I looked for the biaxial strain in the (0001) plane at which BN (P6_3/mmc) has an in-plane stress of 11.85 GPa, within 3.00 GPa. The runs used rVV10 in Quantum ESPRESSO. Keep in mind that the settings are limited to -2.4, -1.2, +1.2 and +2.4 %.

The first run, at +2.4 %, gave 22.29 GPa. We are too high at this point. It is known that more stretching needs more tensile stress. That points to +1.2 %, which gives 11.84 GPa. This lies within the tolerance of the target. The search took two runs.